# Screening films that contain bismuth for a given minimum direct gap

A minimum direct gap of 1.518 eV, within 0.090 eV, is the target. The 14 candidates are films that contain bismuth, and each is calculated individually with PBE in Quantum ESPRESSO.

The table below lists the mean nearest-neighbour distance for each candidate. The values come from earlier calculations.

| candidate | crystal structure | film | mean nearest-neighbour distance (Å) |
|---|---|---|---|
| NaBiSeS(11-20) | R3m | 6.2 Å | 2.6938 |
| LaAl2BiO6(100) | I-42m | 8.1 Å | 1.9790 |
| SrBiBrO2(100) | Cmcm | 11.7 Å | 2.4205 |
| In6BiSb3P2(11-20) | – | 7 Å, P at the surface | 2.7477 |
| Na3Li3Bi2(11-20) | P-6m2 | 5.2 Å | 2.9254 |
| InBi(110) | zinc blende | 9.7 Å | 2.9532 |
| AlBiO3(11-20) | R3c | 8.1 Å | 1.9282 |
| K5Ca2Bi3(100) | I4/mmm | 5.7 Å | 3.4277 |
| CuBiSCl2(100) | Cmcm | 8.0 Å | 2.5043 |
| ZnHgBiBr(11-20) | P3m1 | 7.0 Å | 2.6906 |
| NbSi2BiO8(100) | I-4m2 | 10.3 Å | 1.7346 |
| BiS2(001) | C2/m | 4.4 Å | 2.4051 |
| In2BiSb(11-20) | R3m | 4.8 Å | 2.8665 |
| BiSb(010) | P2_1/m | 11.2 Å | 2.9142 |

Earlier results for films that contain bismuth show that those with a larger mean nearest-neighbour distance mostly have a smaller minimum direct gap. This guides the choice of candidates.

1. Beginning with K5Ca2Bi3(100), the calculated minimum direct gap is 0.337 eV.
2. A result that is too low calls for a smaller mean nearest-neighbour distance. The candidate In6BiSb3P2(11-20) has 2.7477 Å. It yields 0.479 eV.
3. Since the result is too low, LaAl2BiO6(100) is chosen next for its smaller mean nearest-neighbour distance of 1.9790 Å. It yields 2.443 eV.
4. A straight line through the last two points indicates a mean nearest-neighbour distance of about 2.3410 Å, and BiS2(001), whose mean nearest-neighbour distance of 2.4051 Å is the nearest among the rest, returns 1.513 eV.

This value is within the tolerance. The search thus ends after four runs with this crystal.